Target: a density of 11.10 g/cm³ ± 0.02 g/cm³ for TaNb3 (Fm-3m). Parameter varied: biaxial strain in the (001) plane. Method: PBEsol, GPAW 26.7.0. The available settings are limited to -2, -1, 0, +1 and +2 %, and each run uses one of these.

Starting at 0 %, the calculation yields 10.89 g/cm³.

The current result is too low. It is known that stretching a crystal usually lowers its density, so the search moves to -2 %, where the value is 11.09 g/cm³. That lies within the tolerance, and no further runs are needed.